At which strain along [0001] under uniaxial stress does the density of ZnIn2SnO6 (R3) reach 7.062 g/cm³, within 0.009 g/cm³? Calculations with PBEsol in the unnamed plane-wave code answer this. Keep in mind that the crystal can be computed at -2.4, -1.2, 0, +1.2 and +2.4 % only.

The first run, at 0 %, gives 7.022 g/cm³. The value so far is too low. Since stretching a crystal usually lowers its density, the next setting to try is -2.4 %, which gives 7.111 g/cm³.

A straight line through the last two runs reaches the target at about -1.1 %. The nearest available setting is -1.2 %, which gives 7.066 g/cm³. This meets the target of 7.062 g/cm³ within the tolerance, and the search ends.